Goal: find which of 9 films with (11-20) faces that contain sulfur comes to a minimum direct gap of 1.2 eV, within 0.1 eV. I ran r2SCAN in the unnamed plane-wave code, one candidate after another.

Earlier calculations already give the mean nearest-neighbour distance for all candidates. Here they are:

```
candidate          crystal structure    film  mean nearest-neighbour distance (Å)
Cd5SeS4(11-20)                   R3m   8.5 Å                               2.4984
Hg5Te2S3(11-20)                  R3m   4.4 Å                               2.5203
ZnS(11-20)                  wurtzite   7.7 Å                               2.2691
Cd4TeS3(11-20)                  R-3m   3.9 Å                               2.5218
Zn2Cd2SeS3(11-20)                R3m   4.0 Å                               2.3465
MgS2(11-20)                     R-3m  15.9 Å                               2.2412
InCdSbS(11-20)                   R3m  11.0 Å                               2.5941
MgCdSeS(11-20)                  P3m1  16.7 Å                               2.4806
Zn3Hg2SeS4(11-20)                R3m   4.0 Å                               2.3167
```

For films with (11-20) faces that contain sulfur, earlier results point to a pattern: a larger mean nearest-neighbour distance usually comes with a smaller minimum direct gap. That is what I went by here. I began with Cd5SeS4(11-20) and got 2.0 eV. To bring the value down I chose Cd4TeS3(11-20), with a larger mean nearest-neighbour distance (2.5218 Å). It gives 1.4 eV. Too high. I moved to InCdSbS(11-20), whose mean nearest-neighbour distance is larger at 2.5941 Å, and got 1.2 eV. That is close enough to 1.2 eV, so the search ends with this crystal.